### Hf2Ti3N5 (I4/mmm): strain along [001] under uniaxial stress required for a target volume per atom

The question is at which strain along [001] under uniaxial stress the volume per atom of Hf2Ti3N5 (I4/mmm) reaches 10.649 Å³, within 0.010 Å³. Calculations with PBE in VASP 6.6.1 answer it. Runs could be performed at 0, +1.2, +2.4 and +3.6 % and at no other settings.

The initial run at +2.4 % yields 10.727 Å³.

The value so far is too high. Since stretching a crystal usually gives it more volume, the next setting is 0 %, which gives 10.560 Å³.

By a linear estimate from the last two runs, the target lies at about +1.3 %. The nearest setting, +1.2 %, yields 10.644 Å³.

This lies within the tolerance, and the search ends after three runs.